We determine the strain along [11-20] under uniaxial stress for which the minimum direct gap of Bi2S3 (R-3m) comes to 0.833 eV, within 0.004 eV, by a sequence of calculations with r2SCAN+D3(BJ) in VASP. The crystal structures had previously been relaxed with PBE+D3(BJ). At settings other than -2, -1, 0, +1 and +2 %, no runs could be done.

Starting at 0 %, one obtains 0.813 eV. This value is too low. Since a single run does not indicate in which direction to proceed, a second run is made at +2 %. It gives 0.750 eV. A straight line fitted through the two latest points meets the target near -0.6 %. The closest setting available, -1 %, yields 0.832 eV. The deviation from the target is now within the tolerance, and the search is concluded.